ScAl2GaN4 (P-42m): choosing the pressure to reach a target mean nearest-neighbour distance

The target is a mean nearest-neighbour distance of 1.921 Å for ScAl2GaN4 (P-42m), with a tolerance of 0.002 Å. We vary the pressure and calculate each setting with PBEsol in Quantum ESPRESSO 7.5. We can run the calculation at 0, 5, 10 and 15 GPa, and at no other setting.

The search begins at 15 GPa, with a result of 1.891 Å. The result so far is too low, and pressure usually brings the atoms closer together. On that basis the search continues with 10 GPa, which returns 1.905 Å. The last two points, joined by a straight line, suggest about 4.3 GPa. We take the nearest available setting, 5 GPa, which gives 1.921 Å. The result lies within the tolerance, which completes the search after three runs.